### Finding a set minimum direct gap among crystals that contain zinc

Task: among 8 crystals that contain zinc, find one with a minimum direct gap of 1.776 eV, within 0.020 eV. Method: RPBE. Program: Elk. One candidate per run. The structures used here come from a relaxation with PBEsol. That step came first.

Each candidate's mean atomic mass is already available:

```
candidate	structure	mean atomic mass (u)
HgZnTe2	R3m	130.3
ZnBeS2	P-4m2	34.6
CdZnS2	P-4m2	60.5
ZnCd3SeS3	R3m	72.2
ZnCdSeS	Pmm2	72.2
ZnPbS2	P-4m2	84.2
ZnSe	zinc blende	72.2
ZnTe	P6_3mc	96.5
```

Earlier results for crystals that contain zinc show a trend. Those with a higher mean atomic mass mostly have a smaller minimum direct gap. This guides the choice of candidates.

The first candidate, ZnBeS2, gives 3.305 eV. The last result is too high, so the search moves to a higher mean atomic mass. ZnPbS2 (84.2 u) gives 1.778 eV. This crystal is the one sought. The search ends.